Which share of Si replaced by Sn yields a maximum gap near the Fermi level of 2.709 eV (within 0.002 eV) for SiSe2 (Ibam)? We answer with HSE06+D3 calculations in VASP. Runs are possible at 0, 6.25, 10 and 25 %, and at no other setting.

A first run at 0 % returns 2.949 eV. The run at the extreme setting returns a value above the target. This leaves settings on one side only, and the next candidate there is 6.25 %. It yields 2.708 eV. This matches the target 2.709 eV within the tolerance, so no further run is needed. The search uses two runs. Interpolating between the runs, exactly 2.709 eV would occur at about 6.22 %.